The aim is to find the biaxial strain in the (100) plane that brings the volume per atom of Si3Ge (P-4m2) to 20.975 Å³, with a tolerance of 0.060 Å³. Runs were done with PET-OMAD-S in UPET. Calculations can be carried out at 0, +1.2, +2.4 and +3.6 % only.

Starting at 0 %, the result is 20.597 Å³.

The value so far is too low. Since stretching a crystal usually gives it more volume, the next run uses +1.2 %, which gives 20.951 Å³. The target of 20.975 Å³ is thus met within tolerance, and the search stops here.